To find which of 17 crystals of space group Amm2 has a longitudinal speed of sound of 7.52 km/s within 0.10 km/s, candidates are calculated singly with MACE-MPA-0 in MACE. Below is the volume per atom of each candidate, taken from earlier calculations.

```
candidate    volume per atom (Å³)
BaSrRu2O6                   13.19
Eu2Rh4Si3As                 17.79
TiNi5Si2B                   10.92
GaIn3P4                     25.28
TaRuW                       15.98
MgZnCd2S2O2                 19.69
NiIrGe                      13.58
Co3Pd2PtSi3                 12.61
TaMo2CN2                    10.34
Mn3Cu3Sn2                   14.90
Si3Ge3SnC                   20.11
CoRh                        12.85
Si12GeSnC10                 12.12
TaNbMo2P4                   14.82
Co3Pd2MoSi3                 12.39
In4Sb3P                     33.62
Ta3Nb3Si4                   15.44
```

Earlier results for crystals of space group Amm2 show that those with a larger volume per atom mostly have a lower longitudinal speed of sound. This trend guided the choice of candidates. TiNi5Si2B comes first and gives a longitudinal speed of sound of 6.23 km/s. With the value too low, the next candidate is TaMo2CN2, with a smaller volume per atom (10.34 Å³). It yields 7.46 km/s. This is the crystal sought. The search took two runs.